**Setting the biaxial strain in the (001) plane to get the target strain normal to the plane for BaSrHf2O6 (P4/mmm)**

My goal was a strain normal to the plane of −0.66 % for BaSrHf2O6 (P4/mmm), within 0.10 %, by adjusting the biaxial strain in the (001) plane. I did the calculations in VASP at the r2SCAN level. The settings available to me are -3, -1.5, +1.5 and +3 %, and nothing in between.

The first calculation was at +3 %. It came out at −1.30 %. The last result was too low, and since a crystal that is stretched in a plane usually gets thinner across it, −1.5 % was the sensible next setting. That run gave 0.74 %. A straight line through the last two runs reaches the target at about +1.6 %. The nearest setting I could use was +1.5 %, and it gave −0.68 %. This meets the target of −0.66 % within the tolerance, and I ended the search after three runs.